The question here is which of 12 crystals of two elements reaches a maximum zone-centre phonon frequency without LO shift of 264.23 cm⁻¹, give or take 9.00 cm⁻¹. We calculated the maximum zone-centre phonon frequency without LO shift one candidate at a time, using LDA in SIESTA 5.4.2.

Earlier calculations give us the volume per atom of each candidate, listed in the following table.

```
candidate            volume per atom (Å³)
NbCu (CsCl type)                   14.334
FeNi (P4/mmm)                      10.320
YIn3 (Cu3Au type)                  22.995
Co3N4 (Fd-3m)                       8.394
SiGe2 (I-4m2)                      21.673
TaIr5 (C2/m)                       14.254
Sb2Te3 (R-3m)                      31.377
NbGa2 (P6/mmm)                     15.390
ScAu2 (cubic Laves)                18.489
NiTe (NiAs type)                   17.539
ZnCo (CsCl type)                   10.915
In3Rh2 (P-3m1)                     18.551
```

To pick candidates, we used a trend from earlier results for crystals of two elements. There, a larger volume per atom mostly comes with a lower maximum zone-centre phonon frequency without LO shift.

1. For Co3N4, our first candidate, we get a maximum zone-centre phonon frequency without LO shift of 799.97 cm⁻¹.
2. The result is too high. Sb2Te3, with a volume per atom of 31.377 Å³, is a candidate with a larger volume per atom, and it gives 169.38 cm⁻¹.
3. That falls short of the target. Moving to a smaller volume per atom, we tried YIn3 at 22.995 Å³, which gives 173.65 cm⁻¹.
4. The value is below the target, so we picked ScAu2, which has a smaller volume per atom (18.489 Å³). Its result is 268.07 cm⁻¹.

This matches 264.23 cm⁻¹ within the tolerance, so the search is over.